The search concerns which of 12 crystals of space group R3m has an effective hole mass of 0.85 mₑ to within 0.03 mₑ. Candidates are evaluated one by one using PBE in Quantum ESPRESSO 7.5. The crystal structures were not relaxed in these calculations but taken from a prior relaxation with PBEsol.

The minimum direct gap of each candidate, as known from earlier calculations, is listed in the following table.

<table>
<tr><th>candidate</th><th>minimum direct gap (eV)</th></tr>
<tr><td>MgZn4Se5</td><td>1.451</td></tr>
<tr><td>Zn3GaInO6</td><td>1.109</td></tr>
<tr><td>Li2Mg2PN</td><td>0.678</td></tr>
<tr><td>ZrHfPb2O6</td><td>3.086</td></tr>
<tr><td>Mg3Al2O6</td><td>3.772</td></tr>
<tr><td>Zn4PbSe5</td><td>1.187</td></tr>
<tr><td>ZnSiN2</td><td>0.738</td></tr>
<tr><td>Si3Ge5</td><td>0.666</td></tr>
<tr><td>Al5In2P7</td><td>1.888</td></tr>
<tr><td>AlGaSbAs</td><td>0.425</td></tr>
<tr><td>ZrTiPb2O6</td><td>2.788</td></tr>
<tr><td>Al4InP5</td><td>2.038</td></tr>
</table>

In previous results for crystals of space group R3m, the minimum direct gap and the effective hole mass tend to rise together, so a larger minimum direct gap is taken to indicate a larger effective hole mass when candidates are selected.

The search begins with Zn4PbSe5, for which an effective hole mass of 0.43 mₑ is calculated. Since this result is too low, a crystal with a larger minimum direct gap is selected next: Al4InP5, with 2.038 eV, which gives 0.37 mₑ. The value obtained for Al4InP5 does not follow the expected trend, suggesting that factors other than minimum direct gap play a role. Further candidates are calculated. As the result is too low, ZrTiPb2O6 is calculated next, its minimum direct gap of 2.788 eV being larger. It yields 0.63 mₑ. A straight line through the last two results places the target at a minimum direct gap of about 3.423 eV. Of the remaining candidates, ZrHfPb2O6 (3.086 eV) lies closest and gives 0.85 mₑ. The target of 0.85 mₑ is thus met by this crystal, and no further candidates were examined.